Which of 14 films that contain strontium has an ionisation energy of 5.735 eV, within 0.100 eV? I calculate the ionisation energy with PBEsol in GPAW, one candidate at a time.

I list below the band gap of each candidate, as known from earlier calculations.

| candidate | crystal structure | film | band gap (eV) |
|---|---|---|---|
| Sr2Zn2AsPF2(100) | – | 8 Å, P at the surface | 1.16 |
| SrMg2Bi2(11-20) | P-3m1 | 9.6 Å | 0.73 |
| SrTiO3(100) | I4/mcm | 5.5 Å | 3.16 |
| SrCd2As2(0001) | P-3m1 | 14.7 Å | 0.22 |
| BaSrCl4(101) | P4/mmm | 4.1 Å | 5.00 |
| SrSO3(010) | P2_1/m | 7.9 Å | 3.97 |
| SrO(110) | rock salt | 9.1 Å | 1.69 |
| SrTe(110) | rock salt | 11.7 Å | 1.35 |
| Sr2ZnWO6(010) | P2_1/c | 11.2 Å | 2.25 |
| SrMoSnO6(11-20) | P312 | 10.7 Å | 1.56 |
| SrBrF(100) | P4/nmm | 6.3 Å | 3.87 |
| SrCaSbI(110) | P4/mmm | 16.5 Å | 0.22 |
| SrHfO3(100) | I4/mcm | 5.7 Å | 3.68 |
| BaSrF4(100) | P4/nmm | 4.2 Å | 5.88 |

Among films that contain strontium, those with a larger band gap have mostly shown a higher ionisation energy in earlier results. I relied on this when selecting candidates.

My first calculation is for BaSrF4(100) and gives 6.943 eV. That is too high, so I take a crystal with a smaller band gap next: SrSO3(010), with 3.97 eV. It gives 5.740 eV. This is the crystal I was looking for.